### How I picked one of the crystals that contain arsenic for its volume per atom

Which of 15 crystals that contain arsenic has a volume per atom of 24.90 Å³, within 0.50 Å³? I worked through them one at a time with optB88-vdW calculations in CP2K. These are the candidates and their mean atomic mass, which I already had.

```
candidate	mean atomic mass (u)
Ga5BAs2N4 (P3m1)	47
Al3Ga3As4P2 (Cm)	54
NbAs (WC type)	84
GaIn3SbAs2P (Pm)	90
Nb3AsP2 (Cc)	69
Zn4As2Se (P-6m2)	70
Al3InAs2P2 (P3m1)	51
AlGa4As5 (Imm2)	68
GaAs (zinc blende)	72
InAgAsCl (I2_12_12_1)	83
ZnCdAsCl (P3m1)	72
AlIn2Sb2As (I-4m2)	96
In2AsP (F-43m)	84
GaInAsP (P3m1)	73
ZnSnAs2 (P-4m2)	83
```

In earlier results for crystals that contain arsenic, the ones with a higher mean atomic mass mostly had a larger volume per atom, which is what I used here. I began with ZnCdAsCl. Its volume per atom comes out at 27.26 Å³. With the value too high, the next candidate is AlGa4As5, with a lower mean atomic mass (68 u). It yields 23.97 Å³. A straight line through the last two results puts the target at a mean atomic mass of about 69 u. Of the candidates left, Nb3AsP2 comes nearest with 69 u, and it gives 16.91 Å³. That result for Nb3AsP2 goes against the trend, so the mean atomic mass alone doesn't decide it. I continued from this point. To bring the value up, Zn4As2Se is chosen for its higher mean atomic mass (70 u). Result: 25.11 Å³. So this crystal is the answer, after four runs.